The question is at which biaxial strain in the (010) plane the strain normal to the plane of Ti3NbO8 (Pmm2) comes to 1.5 %, within 0.3 %. It is settled by MACE-MPA-0 calculations run in MACE. Calculations are available at -2.4, -1.2, +1.2 and +2.4 % and at no other settings.

First run at -2.4 % gives 2.7 %. Current result too high, and a crystal that is stretched in a plane usually gets thinner across it, so the search moves to -1.2 %. Result: 1.4 %. This is within the tolerance, so the search ends. Between the runs, exactly 1.5 % corresponds to about -1.29 %.